**Searching crystals that contain silver for a given elastic constant C12**

Out of 10 crystals that contain silver, which one has an elastic constant C12 of 27.74 GPa, to within 6.00 GPa? I calculated the candidates one by one with PET-OMat-S in UPET. For each candidate we already have the formation energy from earlier calculations:

<table>
<tr><th>candidate</th><th>structure</th><th>formation energy (eV/atom)</th></tr>
<tr><td>FeAgP</td><td>P-62m</td><td>0.34</td></tr>
<tr><td>AgAuSn2</td><td>P-6m2</td><td>−0.10</td></tr>
<tr><td>BaGa4Ag3</td><td>P4/mmm</td><td>−0.19</td></tr>
<tr><td>ZrAg3B2</td><td>P6/mmm</td><td>0.56</td></tr>
<tr><td>In2AgAsSe2</td><td>I-4m2</td><td>−0.36</td></tr>
<tr><td>Ag5Pd3</td><td>I4/mmm</td><td>−0.07</td></tr>
<tr><td>Al5AgWMo</td><td>P4/mmm</td><td>−0.07</td></tr>
<tr><td>Ag2Au3Bi</td><td>R32</td><td>0.02</td></tr>
<tr><td>Ni2AgIr3</td><td>P3m1</td><td>0.18</td></tr>
<tr><td>TiAl2Ag</td><td>P4/mmm</td><td>−0.30</td></tr>
</table>

Earlier results show that, for crystals that contain silver, those with a higher formation energy mostly have a higher elastic constant C12. The choice of candidates follows this.

The first candidate is Ag2Au3Bi, with an elastic constant C12 of 75.63 GPa.

The value is above the target. A crystal with a lower formation energy is needed, so I took Ag5Pd3 (formation energy of −0.07 eV/atom), and it gives 69.94 GPa.

This is too high. Going to a lower formation energy leads to AgAuSn2, at −0.10 eV/atom, which gives 61.01 GPa.

That is too high, so the next candidate should have a lower formation energy: BaGa4Ag3, with −0.19 eV/atom. It gives 26.95 GPa.

This crystal matches the target within tolerance, which ends the search.